### Looking through crystals of two elements for the right elastic constant C44

I went looking among 12 crystals of two elements for one with an elastic constant C44 of 16.13 GPa (tolerance 4.00 GPa), running UPET with PET-MAD-S 1.6 on one candidate after another.

Here is the mean nearest-neighbour distance for each candidate, taken from earlier calculations:

| candidate | structure | mean nearest-neighbour distance (Å) |
|---|---|---|
| Al2In | CdI2 type | 2.87 |
| YTe | rock salt | 3.08 |
| Al5Mo | P6_322 | 2.73 |
| CuI | zinc blende | 2.60 |
| InAu5 | R32 | 2.94 |
| Ge3Pb | P3m1 | 2.56 |
| Ge3N4 | I-43d | 1.84 |
| Ge5Pb3 | R3m | 2.63 |
| LuB6 | Pm-3m | 1.81 |
| Nb3S4 | P6_3/m | 2.49 |
| ReW7 | P-4m2 | 2.59 |
| LaMg2 | cubic Laves | 3.27 |

I chose with one rule in mind: for crystals of two elements, earlier results show the mean nearest-neighbour distance and the elastic constant C44 mostly move in opposite directions, so a larger mean nearest-neighbour distance points to a lower elastic constant C44.

I started with Al5Mo, whose elastic constant C44 came out at 89.99 GPa. The result exceeded the target, and a candidate with a larger mean nearest-neighbour distance was chosen, LaMg2 at 3.27 Å. This gave 17.92 GPa. So this one fits, and I did not need to look further.